**A survey of films with (111) faces for a target work function**

There are 10 films with (111) faces to choose from, and the aim is a work function of 3.61 eV, within 0.07 eV. Each candidate's work function is computed separately at the PBEsol level in the unnamed plane-wave code.

Previous calculations provide the mean nearest-neighbour distance for all of the candidates. These values are given below.

```
candidate       crystal structure                     film  mean nearest-neighbour distance (Å)
CoPt3(111)             Cu3Au type                    6.6 Å                               2.6603
YSn3(111)              Cu3Au type                   10.7 Å                               3.1426
Ag(111)                       fcc                   21.1 Å                               2.8617
Ti3Au(111)             Cu3Au type                    9.3 Å                               2.8050
Th3Y(111)              Cu3Au type                    5.7 Å                               3.3468
CeB6(111)                   Pm-3m                    4.7 Å                               1.7901
RbNaSbCl6(111)                  –  12 Å, Na at the surface                               2.6538
NbCd3(111)                      –  12 Å, Cd at the surface                               2.9371
Nb5Cd9Pb6(111)                  –  12 Å, Pb at the surface                               2.9533
ThTl3(111)             Cu3Au type                    8.2 Å                               3.2485
```

The choice is guided by earlier results for films with (111) faces, in which the work function is mostly smaller where the mean nearest-neighbour distance is larger.

Starting with CoPt3(111), one obtains a work function of 5.50 eV. The next candidate, Th3Y(111), has a larger mean nearest-neighbour distance, namely 3.3468 Å, since the last result was too high. Its value is 3.60 eV. This is the crystal that was looked for, and no further candidates need be examined.